# Finding the strain along [100] under uniaxial stress at which Al3B5N8 (Cm) reaches a given uniaxial stress

I looked for the strain along [100] under uniaxial stress at which the uniaxial stress of Al3B5N8 (Cm) comes to 4.7 GPa, within 1.0 GPa, using PET-OMat-S in UPET 0.3.1. Runs are possible only at -2, -1, +1 and +2 %.

Run one, at -2 %: -10.3 GPa. The value so far is too low. Since more stretching needs more tensile stress, the next run was +1 %, which gave 4.7 GPa. That is close enough to 4.7 GPa, so no further runs are needed.